Picking one of the crystals of space group Pa-3 by its mean nearest-neighbour distance

Goal: find which of 12 crystals of space group Pa-3 has a mean nearest-neighbour distance of 2.50 Å, within 0.04 Å. We calculate the mean nearest-neighbour distance one candidate at a time with WC in SIESTA.

The mean atomic mass is already known for every candidate:

```
candidate  mean atomic mass (u)
CdSe2                        90
MgO2                         19
PtBi2                       204
OsS2                         85
PtAs2                       115
MgH2                          9
FeS2                         40
RuTe2                       119
ZnSe2                        74
HgSe2                       120
PtN2                         74
PbO2                         80
```

The choice follows a trend from earlier results: in crystals of space group Pa-3, the mean atomic mass and mean nearest-neighbour distance mostly rise together, so a higher mean atomic mass points to a larger mean nearest-neighbour distance.

The calculation for MgO2, our first pick, gives 1.70 Å. Since the value is too low, we try HgSe2, which has a higher mean atomic mass (120 u). Result: 2.57 Å. Linear estimate: a mean atomic mass of about 112 u. Nearest remaining candidate: PtAs2 (115 u). Result: 2.47 Å. This crystal fits 2.50 Å, so the search closes after three runs.